Finding the biaxial strain in the (001) plane that sets the volume per atom of RbLiTa2O6 (Amm2)

For RbLiTa2O6 (Amm2), we search for the biaxial strain in the (001) plane that gives a volume per atom of 12.80 Å³ within 0.02 Å³. The runs use PBE in VASP 6.6.1. Calculations are available only at -3, -2, -1 and 0 %.

At 0 %, the result is 13.11 Å³. Because stretching a crystal usually gives it more volume, a result that is too high points to -2 %. That setting gives 12.81 Å³. The tolerance is met, and the search ends here.